The Drude plasma energy of W (bcc) as a function of pressure

At which pressure does the Drude plasma energy of W (bcc) come to 7.578 eV, within 0.020 eV? I answered this with revTPSS calculations in VASP. Runs can be done at 0, 5, 10 and 15 GPa and at no other setting.

I began with a run at 15 GPa and got 8.060 eV.

My first run used a setting at one end of the available range, and its value was already too high. That left only the settings on one side, so I ran 10 GPa next, which gave 7.881 eV.

A straight line through the last two runs reaches the target at about 1.5 GPa. The nearest setting available is 0 GPa, and it gave 7.574 eV.

Since this lies within the tolerance, no further runs were needed. The search took three runs in total.